Which of the crystals that contain zinc reaches a target bulk modulus

We search 12 crystals that contain zinc for one with a bulk modulus of 55.2 GPa within 3.0 GPa, calculating the bulk modulus with PET-OMAD-S in UPET 0.3.1 for one candidate at a time.

The table below lists the volume per atom of each candidate from earlier calculations.

\begin{tabular}{lrr}
\hline
candidate & structure & volume per atom (Å³) \\
\hline
ZnCdTeSe & Pmm2 & 28.0 \\
MgZnHg2Te2Se2 & Pmm2 & 29.4 \\
Zn3Au & Cu3Au type & 14.5 \\
MgZnCd2Te4 & Pm & 32.4 \\
ZnPtTeSe & P4/mmm & 20.0 \\
Zn2Hg2SeS3 & P3m1 & 22.9 \\
MgZnW2O8 & P2 & 11.0 \\
Mg2Zn3Hg3S8 & P3m1 & 22.2 \\
Zn3Ag5 & Amm2 & 15.6 \\
Mg4ZnHgSe2S4 & Cm & 23.5 \\
Zn4Cd6Te3SeS6 & P1 & 25.1 \\
KZnAs & P6\_3/mmc & 25.8 \\
\hline
\end{tabular}

For crystals that contain zinc, earlier results link a larger volume per atom to a lower bulk modulus in most cases, which directs the search. The search begins with Zn3Au, which yields 121.4 GPa. Since the result is too high, the next candidate has a larger volume per atom. For KZnAs (25.8 Å³), we obtain 36.1 GPa. The last two results place the target at a volume per atom of about 23.3 Å³ on a straight line. Nearest among the remaining crystals is Mg4ZnHgSe2S4 (23.5 Å³), which gave 55.0 GPa. This crystal is the one sought, and the search ends.